### Finding the thickness of a film with (11-20) faces at which InAg3 (P-6m2) reaches a target surface energy

For InAg3 (P-6m2), which thickness of a film with (11-20) faces brings the surface energy to 0.82 J/m²? We accept a result within 0.01 J/m². Calculations are done with PET-MAD-S 1.6, using UPET. The available settings are 4.6, 6.1, 7.7 and 9.2 Å. No other values can be run.

The first run is at 6.1 Å. It gives 0.74 J/m².
The value is too low. We do not yet know the direction, so we try 9.2 Å. This gives 0.70 J/m².
Wrong direction. Next run: 4.6 Å, on the other side. Result: 0.82 J/m².
This meets the target of 0.82 J/m². The search took three runs.